**Selecting from gallium-doped crystals by maximum gap near the Fermi level**

This section searches 13 gallium-doped crystals for a maximum gap near the Fermi level of 6.097 eV, with a tolerance of 0.200 eV. We compute the maximum gap near the Fermi level of one candidate after another with r2SCAN+rVV10 in the unnamed plane-wave code. The starting point is the distance to the site's neighbours of each candidate, which earlier calculations supply as follows.

```
candidate  crystal structure                      defect  mean distance to neighbours (Å)
Ti3Pb2O8                C2/m  Ga-doped, cell of 26 atoms                            1.843
Mg3BN3              P6_3/mmc  Ga-doped, cell of 56 atoms                            1.731
AlAgO2                Pna2_1  Ga-doped, cell of 32 atoms                            1.831
Pb3TeSeS                P3m1  Ga-doped, cell of 24 atoms                            2.874
In2Ge2O7               Fd-3m  Ga-doped, cell of 44 atoms                            1.956
Ca2SnO4                 Pbam  Ga-doped, cell of 56 atoms                            2.056
InAs                wurtzite  Ga-doped, cell of 36 atoms                            2.482
ZnSnAs2                I-42d  Ga-doped, cell of 32 atoms                            2.463
Ge3SnSe3S                 Pm  Ga-doped, cell of 32 atoms                            2.463
CaTiGeO5                C2/c  Ga-doped, cell of 32 atoms                            1.830
SiO2                   I-42d  Ga-doped, cell of 48 atoms                            1.813
AlPO4                    I-4  Ga-doped, cell of 30 atoms                            1.817
PbO                     Pbcm  Ga-doped, cell of 32 atoms                            2.042
```

The choice of the next candidate follows a trend seen in earlier results for gallium-doped crystals: a larger distance to the site's neighbours mostly comes with a smaller maximum gap near the Fermi level.

We take Ga-doped Ti3Pb2O8 first and obtain a maximum gap near the Fermi level of 1.994 eV. We are below the target and move to Ga-doped SiO2, whose distance to the site's neighbours of 1.813 Å is smaller. This gives 6.109 eV. The crystal therefore satisfies the condition, and the search stops here.